Biaxial strain in the (001) plane as a handle on the refractive index of BaSrTi2O6 (Cm)

Let's find, for BaSrTi2O6 (Cm), the biaxial strain in the (001) plane at which the refractive index is 2.441, allowing 0.008 either way. The calculations are done with PBEsol in VASP. Here the choice is fixed in advance: a run is possible at 0, +1.5, +3 and +4.5 % and at no other setting.

Starting with 0 %, the result is 2.487.
Look at where we started: an end of the range, and the value was already too high. Only one direction is left, so we go to +1.5 %, which gives 2.437.
That is within the tolerance, so we stop.
If we interpolate between the runs, we'd hit exactly 2.441 at roughly +1.38 %.